Tuning the lattice parameter c of MgS (P6_3mc) by pressure

Task: find the pressure at which MgS (P6_3mc) has a lattice parameter c of 25.7143 Å (tolerance 0.0400 Å). Method: PBEsol, in VASP 6.6.1. Only the settings 0, 1.5, 3, 4.5 and 6 GPa are available for calculation.

Starting at 4.5 GPa: 25.4078 Å. Result so far: too low. Known relation: pressure usually shortens the lattice parameters. Next setting accordingly: 3 GPa. Value: 25.5923 Å. Estimate (straight line, last two runs): 2.0 GPa. Available setting closest to it: 1.5 GPa, with 25.7921 Å. The available settings do not reach 25.7143 Å within the tolerance. The bracketing neighbours are 1.5 GPa and 3 GPa, and the closer of the two is 1.5 GPa, with 25.7921 Å. Joining the two results by a straight line, the target corresponds to about 2.1 GPa.